### Finding the pressure at which NbNiSi4 (F222) reaches a set volume per atom

For NbNiSi4 (F222) I look for the pressure that brings the volume per atom to 13.445 Å³, give or take 0.030 Å³, using PET-MAD-S 1.6 in UPET 0.3.1. My calculations are restricted to 0, 2, 4, 6 and 8 GPa, so the answer has to come from those runs.

First run at 2 GPa: 13.284 Å³.

Pressure lowers the volume per atom. With the current value too low, that points me to 0 GPa, and the run there gives 13.445 Å³. That is within the tolerance, so I stop here after two runs.